## Matching a set density of states near the Fermi level for NbC (rock salt) by varying the share of Nb replaced by W

To find the share of Nb replaced by W giving NbC (rock salt) a density of states near the Fermi level of 0.404 states/eV per atom (tolerance 0.008 states/eV per atom), a series of PBEsol calculations was carried out in VASP. Runs can be carried out at 0, 50, 75 and 100 %, and nowhere in between.

At 75 %, the first calculation gives 0.458 states/eV per atom.
This lies above the target. To establish the direction, a second run is carried out at 50 %, which gives 0.403 states/eV per atom.
As this is within the tolerance around the target, the search ends.